**Search over strain along [110] under uniaxial stress for a wanted minimum direct gap of Na4MgTe2Cl2 (I4/mmm)**

The question was at which strain along [110] under uniaxial stress the minimum direct gap of Na4MgTe2Cl2 (I4/mmm) reaches 1.235 eV, within 0.010 eV. It was answered by calculations with PBEsol in FLEUR MaX-R8.1. The calculations were done on structures that had previously been relaxed with PBE. The answer has to be looked for among -2.25, -1.5, -0.75 and 0 %, since runs are possible at these settings only.

A value of 1.368 eV was obtained from the first run, at 0 %. Since the first run already used an extreme setting and its value came out too high, the search could only continue in one direction. The next run was made at -1.5 %, which gave 1.236 eV. The tolerance is met by this value, so the search was concluded.